## Dependence of the volume per atom of KNi2Se2 (I4/mmm) on biaxial strain in the (001) plane

Calculations with PET-OMat-S, performed in UPET, were used to establish at which biaxial strain in the (001) plane the volume per atom of KNi2Se2 (I4/mmm) came to 20.577 Å³ within a tolerance of 0.010 Å³. No settings other than 0, +0.8, +1.6 and +2.4 % could be used for the runs.

The first run, at 0 %, gave 20.408 Å³. The current value was too low, and because stretching a crystal usually gives it more volume, the search turned to the side this implied. At +1.6 % the result was 20.578 Å³. This value satisfied the tolerance set for the target, and the search finished after two runs in total.